For 12 crystals that contain tantalum, the Young's modulus is computed candidate by candidate with HSE06 in the unnamed plane-wave code until one reaches 303.70 GPa within 20.00 GPa. For each candidate, the volume per atom is available from earlier calculations and is given in the table below.

| candidate | volume per atom (Å³) |
|---|---|
| TaAl10W (P312) | 15.59 |
| Ta6As5P (P-62m) | 16.92 |
| TaNb2N3 (R32) | 10.66 |
| TaNbAl6 (P4/nmm) | 15.70 |
| KBaTa2O6 (Fm-3m) | 13.14 |
| TaW2N3 (R32) | 10.24 |
| TaNbAl10Pt4 (Cmmm) | 15.24 |
| Ta2VC3 (P-3m1) | 10.28 |
| Ta3NbB4 (Pm-3m) | 12.01 |
| Ta3MoN4 (P-6m2) | 10.47 |
| TaAlCu2 (P4/mmm) | 13.99 |
| TaRuGe (P-6m2) | 15.13 |

Candidates are ordered using a trend found earlier for crystals that contain tantalum, in which a larger volume per atom mostly goes with a lower Young's modulus. The first candidate, TaAl10W, gives a Young's modulus of 237.91 GPa. The result is too low. Next is a crystal with a smaller volume per atom: TaRuGe, with 15.13 Å³. It gives 266.05 GPa. A straight line through the last two results places the target at a volume per atom of about 14.51 Å³. The closest remaining candidate is TaAlCu2 (13.99 Å³), which gives 199.35 GPa. TaAlCu2 departs from the assumed trend, so factors other than volume per atom also contribute. The search continues. Since the last result was too low, a candidate with a smaller volume per atom was taken. For Ta3NbB4 (12.01 Å³), 410.72 GPa was obtained. From a linear fit to the last two results, the target corresponds to a volume per atom near 13.01 Å³. KBaTa2O6, at 13.14 Å³, is calculated next: 298.62 GPa. The crystal therefore matches the target of 303.70 GPa within tolerance, after five runs.